We seek the share of Rh replaced by Pt at which Rh (fcc) has a lattice parameter a of 3.8859 Å. A deviation of 0.0070 Å is accepted. The lattice parameter a is calculated with PBEsol, using VASP 6.6.1. Only the settings 0, 37.5, 62.5, 75 and 100 % can be computed. Values between them are not available.

The search starts at 37.5 %, which gives 3.8305 Å.

The value is below the target. The direction to move is not yet known, so we try 75 %. The result is 3.8826 Å.

That value falls within the tolerance, and the search stops here.